## Volume per atom of TaNb2AsO10 (Pm) as a function of pressure

The aim is to set the pressure so that TaNb2AsO10 (Pm) reaches a volume per atom of 12.70 Å³, to within 0.05 Å³. Calculations with PET-MAD-S 1.6 in UPET 0.3.1 are used for this. The available settings are 0, 4, 8, 12 and 16 GPa. No others can be run.

At 0 GPa, the starting point, the value is 13.29 Å³. The result so far is too high. Physics gives a guide here: pressure lowers the volume per atom. Following it, we choose 8 GPa and obtain 12.69 Å³. The target is met, so the search finishes.